Finding the pressure that gives ScGaN2 (R-3m) a chosen lattice parameter a

This section looks for the pressure at which ScGaN2 (R-3m) has a lattice parameter a of 3.0452 Å. A deviation of 0.0030 Å is allowed. The calculations use PBEsol in Quantum ESPRESSO. Runs are possible only at the following settings: 0, 4, 8 and 16 GPa.

The first calculation is at 0 GPa. The result is 3.1054 Å. So far the result is too high. Since pressure usually shortens the lattice parameters, the next setting should be 8 GPa. The run with 8 GPa gives 3.0721 Å. A linear estimate from the last two runs puts the target near 14.5 GPa. The closest setting I can use is 16 GPa. The result there is 3.0435 Å. This value is close enough to 3.0452 Å. No further runs are needed.